At what biaxial strain in the (110) plane does the density of ZrGeO4 (I-4m2) come to 4.81 g/cm³, within 0.01 g/cm³? This is answered by calculations with MACE-MPA-0+D3(BJ), carried out in MACE. The settings covered by the runs are 0, +1.5, +3 and +4.5 %. No other settings can be checked with this data.

A first run is made at 0 %. It gives 4.94 g/cm³. The value so far is too high. Since stretching a crystal usually lowers its density, the next run uses +1.5 %, which gives 4.87 g/cm³.

From a straight line through the last two points, the target lies at about +2.8 %. The run at +3 %, which is closest to that, gives 4.81 g/cm³. This is within the tolerance, and the search ends after three runs.